This search seeks the biaxial strain in the (001) plane for which SrS (rock salt) has a phonon-limited electron mobility at 300 K of 51.64 cm²/(V s), with a tolerance of 0.70 cm²/(V s). Each run is a PBEsol calculation performed in Quantum ESPRESSO 7.5. Mobilities combine HSE06 bands (VASP) with GGA electron–phonon couplings (Quantum ESPRESSO). Within this study, a crystal can be evaluated at -1.5, -0.75, 0, +0.75 and +1.5 % only.

The search begins at +1.5 %, where the result is 49.47 cm²/(V s).

The first run lay at the limit of the available settings, and its value is too low. Of the settings left, +0.75 % is taken next. The result is 52.93 cm²/(V s).

The search ends without a setting that satisfies the tolerance. Between the neighbouring settings +0.75 % and +1.5 % the result passes the target of 51.64 cm²/(V s), but neither is close enough. The best available is +0.75 %, at 52.93 cm²/(V s). Linear interpolation places the target at about +1.03 %.